The task is to find which of 14 crystals that contain germanium has an effective electron mass of 1.3 mₑ, within 0.1 mₑ. The effective electron mass is calculated for one candidate at a time with PBEsol in VASP.

The minimum direct gap of each candidate is known from earlier calculations and is listed below.

```
candidate    structure  minimum direct gap (eV)
Ca2SiGeN4          I-4                    3.665
Ti3GeO8           P312                    3.531
CsRbGe2I6           Pm                    2.265
K2Ag2SiGeO6         C2                    1.358
TiZn2GeO6           R3                    2.902
Y2GeO5            C2/c                    4.119
Ge2SnTe2Se        P3m1                    0.335
K2GeSnCl6           Pm                    2.836
SiGe2SnO8          P-1                    1.802
V4Co4SiGe3       P-43m                    0.949
La2MgGeO6          R-3                    4.556
Ge2SnN4           Imma                    0.735
BaGeP2O8          C2/m                    4.503
HgGeH2O4        Pmc2_1                    0.413
```

The choice is guided by a trend seen in earlier results for crystals that contain germanium: where the minimum direct gap is larger, the effective electron mass is mostly larger as well.

1. Starting with HgGeH2O4, the result was 0.2 mₑ.
2. The value lies below the target. The next calculation was for TiZn2GeO6, which has a larger minimum direct gap (2.902 eV), and the result was 1.6 mₑ.
3. The straight line through the two latest results met the target at a minimum direct gap of about 2.369 eV, and CsRbGe2I6, at 2.265 eV, was the nearest candidate left. It gave 0.5 mₑ.
4. Drawing a straight line through the previous two results pointed to a minimum direct gap of about 2.728 eV. Among those left, K2GeSnCl6 (2.836 eV) was closest. Its result was 1.3 mₑ.

This identifies the crystal in question, and no further candidates were examined.